This section follows a search through 9 crystals that contain gallium for a band gap of 0.588 eV, with a tolerance of 0.090 eV, where each candidate was calculated in turn with HSE03 in VASP. Each structure entered these calculations after a prior relaxation with r2SCAN.

The following table gives the known mean atomic mass of each candidate.

\begin{tabular}{lrr}
\hline
candidate & structure & mean atomic mass (u) \\
\hline
Ga3InAs4 & P3m1 & 78 \\
GaAs & Pa-3 & 72 \\
AlGaSbN & P3m1 & 58 \\
GaAlN2 & P-4m2 & 31 \\
Sc4AlGaIn2N8 & Fmm2 & 39 \\
Ga2PN & Cm & 46 \\
Ga5As4P & Imm2 & 68 \\
GaCuSeO & P3m1 & 57 \\
Al3Ga2As4P & Imm2 & 55 \\
\hline
\end{tabular}

For crystals that contain gallium, previous results indicate that the band gap is mostly smaller when the mean atomic mass is higher, and the search made use of this.

Starting with Ga5As4P, the calculation yields 1.472 eV.

Since the result lies above the target, the next candidate has a higher mean atomic mass. It is Ga3InAs4, at 78 u, and it gives 0.558 eV.

This is the crystal that was sought, and the search ends here.